For CuAgI2 (P3m1), I searched for the thickness of a film with (11-20) faces that gives a minimum direct gap of 2.102 eV within 0.040 eV, using calculations with PBEsol in the unnamed plane-wave code. The settings available to me were 4.3, 6.5, 8.6 and 10.8 Å, and no others.

I started at 10.8 Å and got 1.392 eV. The starting setting was already at the limit of the range, and the value was too low, so only one direction was left to search. The run with 8.6 Å gave 1.552 eV. Since the change was in the right direction but too small, I continued to 4.3 Å and got 2.124 eV. That is close enough to the target of 2.102 eV, and the search ended after three runs.